I want the number of layers at which the minimum direct gap of SnO (Pmn2_1) reaches 2.291 eV, within 0.040 eV. I calculate it with revTPSS in VASP 6.6.1. The structures were relaxed beforehand with PBE+D3(BJ). My choice is limited to 1, 2, 3 and 4 layers.

Starting point 3 layers. Result: 2.052 eV. Below the target. To find the direction, I add a run at 2 layers. It gives 2.267 eV. That meets the target of 2.291 eV, and I end the search.